# Selecting from crystals of space group Amm2 by band gap

This section identifies which of 10 crystals of space group Amm2 has a band gap of 1.132 eV, within 0.100 eV. We calculated candidates one by one with PBE in Quantum ESPRESSO.

For each candidate, the formation energy is known from earlier calculations, as shown in the following table.

| candidate | formation energy (eV/atom) |
|---|---|
| CsHf2AlS5O | −1.49 |
| BaSrPt2Sb6 | −0.53 |
| TaCo5IrMo | −0.17 |
| BaCaZr2O6 | −3.22 |
| SrLa4PbO8 | −2.89 |
| Ta2WCN2 | −0.74 |
| TiGeO3 | −2.19 |
| NaLaHf2O6 | −3.24 |
| ZrNbZn2 | −0.08 |
| Al4Sb3As | −0.23 |

We guided the choice by a trend seen in earlier results for crystals of space group Amm2. Those with a higher formation energy mostly show a smaller band gap.

The first candidate is BaCaZr2O6. Its band gap is 3.390 eV. To lower the result, we chose CsHf2AlS5O, whose formation energy is higher (−1.49 eV/atom). This gives 1.079 eV. This crystal meets the target of 1.132 eV, and the search ends.